The search covers 12 films with (110) faces and looks for an ionisation energy of 3.4 eV within 0.2 eV. Each candidate is calculated in turn with PBE in CP2K. Earlier calculations give the mean nearest-neighbour distance of each candidate:

```
candidate      crystal structure                     film  mean nearest-neighbour distance (Å)
TiO2(110)               P4_2/mnm                   16.2 Å                                1.906
BAs(110)             zinc blende                   10.1 Å                                2.056
BN(110)              zinc blende                    7.7 Å                                1.518
GaIn2N3(110)                   –  11 Å, Ga at the surface                                2.059
TaBiO4(110)             I4_1/amd                    5.3 Å                                1.917
InSb(110)            zinc blende                    9.3 Å                                2.868
Cd2As2O7(110)               C2/m                   11.1 Å                                1.824
AgInTe2(110)               I-42d                    4.5 Å                                2.764
BaS(110)               rock salt                    6.7 Å                                3.167
InN(110)                       –  11 Å, In at the surface                                2.146
ZnSe(110)            zinc blende                    8.1 Å                                2.434
YPbPS(110)                P4/mmm                    5.8 Å                                2.753
```

Within films with (110) faces, candidates with a larger mean nearest-neighbour distance have mostly shown a lower ionisation energy in earlier results, which directs the selection.

The search starts with Cd2As2O7(110), whose ionisation energy comes out as 7.3 eV. This is too high, so the next candidate has a larger mean nearest-neighbour distance: BaS(110), with 3.167 Å. It gives 3.3 eV. This is the crystal being looked for. The search ends after two runs.